Matching a wanted electron affinity within single layers

The task is to find, among 10 single layers, a crystal with an electron affinity of 4.047 eV to within 0.070 eV. Each candidate is calculated in turn with rev-vdW-DF2 in CP2K 2026.2.

Values of the band gap from earlier calculations are available for all candidates and appear in the table that follows.

| candidate | band gap (eV) |
|---|---|
| HfS3 | 1.18 |
| ZrHfS4 | 1.11 |
| ZnCl2 | 4.43 |
| ZnCdCl4 | 3.97 |
| ZrHf3SeS7 | 0.97 |
| Pt3Te2Se4 | 1.04 |
| NbReSe4 | 1.20 |
| V2O5 | 1.57 |
| ZrHfSe4 | 0.49 |
| ZrHfO4 | 4.51 |

The choice of candidates was guided by earlier results for single layers, in which a larger band gap mostly came with a smaller electron affinity.

For the first candidate, ZnCl2, the calculation gives 3.566 eV.

Since the result lies below the target, we turn to a crystal with a smaller band gap, namely ZnCdCl4 (3.97 eV), which yields 4.090 eV.

Since this result lies within the tolerance, the crystal is the one sought, and no further candidates were needed.